The task is to find the pressure at which LiAgSn2 (P-3m1) has a mean nearest-neighbour distance of 2.733 Å, to within 0.002 Å. Calculations with CHGNet 0.3.0, performed in the chgnet package, provide the answer. Only the settings 0, 0.5, 1 and 2 GPa can be used in the calculations.

The first run, at 0 GPa, gives 2.749 Å. Because the current value is too high and pressure usually brings the atoms closer together, the setting is moved accordingly. The run at 0.5 GPa gives 2.732 Å.

Since this is within the tolerance, the search is complete. An interpolation between the runs places the exact value of 2.733 Å at about 0.471 GPa.